# Search of crystals of space group Im-3 for a set value of density

This section records a search among 13 crystals of space group Im-3 for one with a density of 6.15 g/cm³, with a tolerance of 0.20 g/cm³. Candidates are calculated one after another with PET-OMat-S using UPET. The table below gives the known mean atomic mass of each candidate.

```
candidate    mean atomic mass (u)
FeSb3                       105.3
CeOs4P12                     74.9
NiSb3                       106.0
Ga12W                        78.5
TiGa12                       68.0
CaMn4Cu3O12                  32.1
NaCo4Sb12                   101.2
SrFe4Sb12                   104.2
LaFe4P12                     43.2
Ga12Mo                       71.7
CaV4Cu3O12                   31.3
IrBi3                       204.8
CaCu3Pt4O12                  60.2
```

Earlier results for crystals of space group Im-3 show that those with a higher mean atomic mass mostly have a higher density. This trend, which holds for crystals of space group Im-3, guides the choice of candidates.

The first candidate is IrBi3, with a density of 11.49 g/cm³.

Since the result exceeds the target, TiGa12 is chosen next for its lower mean atomic mass of 68.0 u. Its value is 6.26 g/cm³.

Being within the tolerance, this crystal satisfies the search, and no further candidates are examined.